The formation energy of crystals that contain cadmium: locating a target value

Calculations with PBE in VASP are used to search 12 crystals that contain cadmium for one with a formation energy of −2.149 eV/atom, within 0.060 eV/atom. Only one candidate is calculated at a time.

For each candidate, the mean nearest-neighbour distance has been calculated previously. These values are collected in the table.

```
candidate,structure,mean nearest-neighbour distance (Å)
Cs2CdCl3F,I4mm,2.6806
CdPd,CsCl type,2.8401
ZnCdTe2,R3m,2.7262
Mg2Zn5CdS8,R3m,2.3839
Cd3HgSe4,P-43m,2.6896
Zn5Cd2O7,R3m,2.0189
ZnCd3Se2S2,Pm,2.5139
MgCdTeS,Cm,2.5835
Mg2Zn3CdSe3S3,P31m,2.4636
V2CdO6,C2/m,1.7817
ZnCd2HgS4,P3m1,2.4939
MgZn4CdO6,R3,2.0113
```

Earlier results for crystals that contain cadmium show that those with a larger mean nearest-neighbour distance mostly have a higher formation energy. This is used to guide the choice of the next candidate.

The search is begun with ZnCdTe2, for which −0.443 eV/atom is obtained. As the result is too high, V2CdO6 is taken next, its mean nearest-neighbour distance of 1.7817 Å being smaller. The calculation gives −2.124 eV/atom. The crystal sought has thus been found, after two runs.